At what biaxial strain in the (11-20) plane does the net spin moment per atom of ZrFe6Ge6 (P6/mmm) come to 0.80 μB, within 0.01 μB? This is settled by calculations with FLEUR MaX-R8.1 using LDA (VWN). The crystal structures used here had previously been relaxed with r2SCAN. In practice this question can only be addressed at -2.4, -1.2, 0, +1.2 and +2.4 %, since these are the only settings at which runs are possible.

Starting at 0 %, one obtains 0.70 μB.

Being too low, the value calls for a second run to find the direction, and at -1.2 % this yields 0.62 μB.

On a linear estimate the target lies at about +1.5 %, and at +1.2 %, the nearest setting available, one obtains 0.80 μB.

This lies within the tolerance, and the search ended there.